Tuning the minimum direct gap of AlGa2BN4 (Cm) by pressure

Aim of this experiment: find the pressure that brings the minimum direct gap of AlGa2BN4 (Cm) to 3.08 eV (tolerance 0.01 eV). Method: HSE06, as implemented in the unnamed plane-wave code. All structures come from a preceding relaxation carried out with rVV10. The runs can only be carried out at the following settings: 0, 1.5, 3, 4.5 and 6 GPa.

The first run, at 0 GPa, gives 3.11 eV. Because the opening run was made at an extreme setting and already gave a value that is too high, the search can only move in one direction. We continue with 3 GPa, which yields 3.06 eV.

A straight line through the two latest points gives about 1.8 GPa. We run the nearest available setting, 1.5 GPa, and get 3.08 eV. This lies within the tolerance around the target of 3.08 eV, so the search ends after three runs.